# Al2Ga3As4P (R3m): density against strain along [0001] under uniaxial stress

Runs in MACE 0.3.16 with MACE-MPA-0+D3(BJ) are used to find the strain along [0001] under uniaxial stress at which the density of Al2Ga3As4P (R3m) comes to 4.378 g/cm³, to within 0.005 g/cm³. Runs are possible only at -2, -1, 0, +1 and +2 %.

At 0 %, the first calculation gives 4.421 g/cm³. +1 % is tried next because the value so far is too high and stretching a crystal usually lowers its density. The result is 4.399 g/cm³. On a linear estimate the target lies at about +2.0 %. The nearest setting that can be used is +2 %. It gives 4.376 g/cm³. The result is within the tolerance. The search is complete after three runs.